With MACE-MPA-0+D3(BJ) in MACE 0.3.16, 16 sheets that contain bismuth are calculated one at a time until an energy above the bulk within 0.01 J/m² of 0.49 J/m² is found.

The candidates and their layer spacing, as obtained in earlier calculations, are set out below.

| candidate | form | layer spacing (Å) |
|---|---|---|
| Bi2TeSe2 | 3 layers | 9.756 |
| LiBiBr2Cl2 | 3 layers | 4.956 |
| BiBr3 | 2 layers | 6.437 |
| Bi4AsTe4Cl | 2 layers | 9.819 |
| Bi2Se2S | 2 layers | 9.411 |
| Bi3AsSe6 | 2 layers | 9.432 |
| BiSb3Se6 | 2 layers | 9.376 |
| BiClO | 2 layers | 7.262 |
| Bi3SbTe4Se2 | 2 layers | 10.023 |
| BiSbSe3 | 3 layers | 9.436 |
| BiSbS3 | 3 layers | 8.987 |
| MnBi2Te2Se2 | 2 layers | 13.276 |
| BiSb3Te6 | 3 layers | 10.062 |
| SrBiS2F | 2 layers | 13.904 |
| MnBi2Te4 | 2 layers | 13.721 |
| Bi2Se3 | 2 layers | 9.522 |

Earlier results for sheets that contain bismuth show that those with a larger layer spacing mostly have a higher energy above the bulk. This guides the choice of candidates.

The first candidate is Bi4AsTe4Cl, and its energy above the bulk comes out at 0.43 J/m². This is too low, so a crystal with a larger layer spacing is taken next: BiSb3Te6, with 10.062 Å. It gives 0.50 J/m². The result matches the target of 0.49 J/m², so this crystal is the one looked for, found after two runs.